The search covers 11 crystals that contain copper, of which one with a shear modulus of 35 GPa, to within 1 GPa, is required. Each candidate is calculated individually with PET-OMat-S in UPET.

The table below lists the volume per atom of each candidate, taken from earlier calculations.

| candidate | volume per atom (Å³) |
|---|---|
| CoCuSn2 (P-3m1) | 18.10 |
| CuHgSeS (P3m1) | 23.58 |
| Cu2AgRh (P2/m) | 14.01 |
| Li4CuAgBi2 (R3m) | 18.73 |
| Ti2Al2Cu (R3m) | 15.91 |
| GaCuSi (half-Heusler) | 16.20 |
| CuPdSnBi (Pmm2) | 21.41 |
| Al2Co2Cu3 (R3m) | 12.40 |
| CuAuSb2 (P-3m1) | 22.07 |
| FeCuBC (Amm2) | 8.47 |
| Al2Ni2CuPt (P4mm) | 12.63 |

Among crystals that contain copper, a larger volume per atom has in earlier results mostly gone together with a lower shear modulus. The search draws on this tendency.

The first calculation, for CuPdSnBi, gives a shear modulus of 22 GPa. To raise the result, the search moves to a smaller volume per atom, selecting CoCuSn2 (18.10 Å³). The value obtained is 35 GPa. With this value, the crystal meets the target of 35 GPa and the search is complete after two runs.